Adjusting biaxial strain in the (0001) plane to reach a chosen volume per atom in MoSeS (R3m)

Question: at which biaxial strain in the (0001) plane does the volume per atom of MoSeS (R3m) reach 17.83 Å³, within 0.04 Å³? Calculations with PBE+D3(BJ) in the unnamed plane-wave code are used to find out. The available settings are -3, -2, -1 and 0 %, and no others can be run.

At 0 % the result is 18.32 Å³.

So far the value is too high. Known from physics: stretching a crystal usually gives it more volume. Next run uses -1 % and gives 18.06 Å³.

A straight line through the last two runs reaches the target at about -1.9 %. The nearest available setting is -2 %, which gives 17.80 Å³.

Close enough to 17.83 Å³. Stopped after three runs.